For CaS (rock salt), the volume per atom should reach 24.24 Å³, within 0.02 Å³. The task is to find the strain along [001] under uniaxial stress at which this happens. Each run is a revPBE calculation in Quantum ESPRESSO 7.5. We were limited to runs at -1, 0, +1 and +2 %.

At -1 %, the first run gives 23.77 Å³. So far the result is too low. Since stretching a crystal usually gives it more volume, the next setting should be +1 %. The run with +1 % gives 24.08 Å³.

Following a straight line through the last two points, the target lies near +2.0 %. The next run is therefore at +2 %. It gives 24.24 Å³. This result is within the tolerance of the target. The search ends here.